Picking a crystal by longitudinal speed of sound from among crystals of space group Pmm2 that contain silicon

The question here is which of 8 crystals of space group Pmm2 that contain silicon has a longitudinal speed of sound of 5.833 km/s, within 0.060 km/s. We calculate the longitudinal speed of sound one candidate at a time with PET-OMat-S in UPET.

The mean atomic mass is known for each crystal on the list:

```
candidate   mean atomic mass (u)
ZrNbSiGe                      71
ZrTiW2Si4                     77
TiTaV2Si4                     55
Zr4SiGe3                      76
TiNbSi2                       49
Ti2TaNbSi8                    50
Ti2VMoSi4                     44
Ti3TaSi4                      55
```

Earlier results give a useful rule for crystals of space group Pmm2 that contain silicon: where the mean atomic mass is higher, the longitudinal speed of sound is mostly lower. We let this guide the choice.

We start with Zr4SiGe3, and its longitudinal speed of sound comes out as 5.280 km/s.

This is below the target. The next crystal is ZrNbSiGe, whose mean atomic mass of 71 u is lower. It gives 5.253 km/s.

With ZrNbSiGe we actually got further from the target, which the rule of thumb didn't predict. Clearly the mean atomic mass doesn't decide everything. As the result falls short of the target, TiTaV2Si4, with a lower mean atomic mass of 55 u, is calculated next and gives 5.837 km/s.

That matches the target of 5.833 km/s, and we can stop after three runs.